Among 13 crystals of three elements, we look for one whose volume per atom equals 14.1 Å³, within 0.5 Å³, calculating one candidate after another with r2SCAN in the unnamed code.

We already know the mean atomic mass of each candidate. The values follow.

| candidate | mean atomic mass (u) |
|---|---|
| SiGe5N8 (Cc) | 35.95 |
| LaYO3 (C2/m) | 55.16 |
| In3Sb2As (Imm2) | 110.48 |
| HfTaC (R3m) | 123.82 |
| YMgAu (P-62m) | 103.39 |
| MgSnO3 (Cmcm) | 38.20 |
| V2Cd2O7 (C2/m) | 39.88 |
| Ti3C2N (P-3m1) | 30.27 |
| NiAgW2 (Pmmm) | 133.56 |
| Sc3InN4 (P-43m) | 38.21 |
| WSiGe (P4/nmm) | 94.85 |
| TiAl10W (P312) | 41.79 |
| LiZrTa (P6_3/mmc) | 93.04 |

Earlier results for crystals of three elements show that those with a higher mean atomic mass mostly have a larger volume per atom. This guides the choice of the next candidate. A calculation on Ti3C2N opens the search and returns 9.9 Å³. Since the value is too low, the next choice is LaYO3, with a higher mean atomic mass of 55.16 u. The calculation returns 14.9 Å³. We next calculate TiAl10W, whose mean atomic mass of 41.79 u lies nearest to the estimate of about 51.18 u from a straight line through the last two results. It gives 15.5 Å³. For TiAl10W, the rule of thumb fails: the result moves away from the target. The mean atomic mass is therefore only a rough guide, and we keep searching. Since the value is too high, the next choice is SiGe5N8, with a lower mean atomic mass of 35.95 u. The calculation returns 12.0 Å³. Too low, so we turn to V2Cd2O7, whose mean atomic mass of 39.88 u is higher. It gives 14.1 Å³. V2Cd2O7 meets the target with 14.1 Å³, after five runs.